**Selection by shear modulus among crystals that contain lanthanum**

Among 10 crystals that contain lanthanum, a crystal with a shear modulus of 50.00 GPa is sought, within a tolerance of 4.00 GPa. Each candidate is calculated in turn, with r2SCAN in the unnamed code.

For each candidate, the formation energy is available from earlier work and is summarised here.

| candidate | structure | formation energy (eV/atom) |
|---|---|---|
| La4MgZn3 | Im-3m | −0.26 |
| LaYAl2O6 | Imm2 | −3.60 |
| KLaTi2O6 | Fm-3m | −3.30 |
| LaAg2 | P6/mmm | −0.29 |
| LaY4N5 | R-3m | −1.86 |
| LaAlGe | I4_1md | −0.81 |
| LaSc2S4Br | P4/mmm | −2.16 |
| LaWO4 | Cmmm | −2.69 |
| LaInCu2O4 | C2/m | −1.85 |
| La2ZrHfO7 | Imma | −3.83 |

For crystals that contain lanthanum, previous results indicate that the shear modulus is mostly lower when the formation energy is higher. This is used to order the candidates. The search began with LaSc2S4Br. Its shear modulus came out as 16.81 GPa. The result falls short of the target. The next candidate is therefore KLaTi2O6, whose formation energy is lower at −3.30 eV/atom. Its result was 117.62 GPa. A linear estimate from the last two results placed the target at a formation energy of about −2.54 eV/atom. The nearest candidate left was LaWO4 (−2.69 eV/atom), which gave 51.50 GPa. This identifies the crystal in question, and no further candidates were examined.